At which strain along [0001] under uniaxial stress does the minimum direct gap of BeO (wurtzite) come to 7.714 eV, within 0.006 eV? Calculations with PBE in Quantum ESPRESSO 7.5 answer this. Structures were not relaxed with the method used here but earlier, with PBEsol. Runs can only be set up at the following settings: -1.6, -0.8, 0, +0.8 and +1.6 %.

The search begins at 0 %, which gives 7.674 eV. With the result below the target and only one run done, the direction is unclear. A run at +0.8 % gives 7.623 eV.

From a linear estimate based on the last two runs, the target lies near -0.63 %. The closest setting we can use is -0.8 %, giving 7.697 eV. Continuing in the same direction, a run at -1.6 % yields 7.712 eV. The target of 7.714 eV is now met within the tolerance, and the search is complete.